# Searching crystals of space group Pmn2_1 for a wanted minimum direct gap

The task is to find which of 10 crystals of space group Pmn2_1 has a minimum direct gap of 1.02 eV, within 0.02 eV. For this, the minimum direct gap of one candidate after another is calculated with LDA, using CP2K. The formation energy of each candidate is known from earlier calculations and is listed in the following table.

<table>
<tr><th>candidate</th><th>formation energy (eV/atom)</th></tr>
<tr><td>Al3AsP2</td><td>-0.5869</td></tr>
<tr><td>GaInSeS</td><td>-0.5613</td></tr>
<tr><td>Ga2AsP</td><td>-0.3740</td></tr>
<tr><td>MgZnO2</td><td>-2.1745</td></tr>
<tr><td>AlBN2</td><td>-1.4219</td></tr>
<tr><td>In2NCl</td><td>-0.3560</td></tr>
<tr><td>GeSnO4</td><td>-1.8827</td></tr>
<tr><td>Al2AsP</td><td>-0.5645</td></tr>
<tr><td>Al2SbAs</td><td>-0.3265</td></tr>
<tr><td>GaAlP2</td><td>-0.5313</td></tr>
</table>

For crystals of space group Pmn2_1, the formation energy and the minimum direct gap have mostly moved in opposite directions in earlier results: a higher formation energy went with a smaller minimum direct gap. The next candidate is chosen on this basis. To begin with, the minimum direct gap of Al3AsP2 is calculated. It is 1.21 eV. A higher formation energy should bring the value down, so GaAlP2 is chosen, with -0.5313 eV/atom. Its result is 1.45 eV. The result for GaAlP2 has moved away from the target, against the rule of thumb. So formation energy is not all that counts, and the search is continued. A higher formation energy should bring the value down, so Al2SbAs is chosen, with -0.3265 eV/atom. Its result is 0.93 eV. By a linear estimate through the last two points, a formation energy of about -0.3619 eV/atom would be needed. Of the candidates not yet calculated, In2NCl comes nearest, at -0.3560 eV/atom, and its result is 1.04 eV. With this crystal the target is reached, so no further candidates need to be calculated.